Finding the biaxial strain in the (0001) plane that gives SiPbC2 (P3m1) a chosen band gap

This section describes a search: at which biaxial strain in the (0001) plane does the band gap of SiPbC2 (P3m1) come to 0.46 eV, within 0.01 eV? The calculations were done with PBEsol, using GPAW. We can run the calculation at -3, -2, -1 and 0 %, and at no other setting.

We start at 0 % and obtain 0.76 eV. Because the first run already sat at the end of the range and came out too high, every remaining setting lies on one side of it. We therefore continued with -2 % and obtained 0.58 eV.

From the last two runs, a linear estimate gives about -3.3 %. At -3 %, the nearest available setting, the result is 0.46 eV. The result lies within the tolerance, which completes the search after three runs.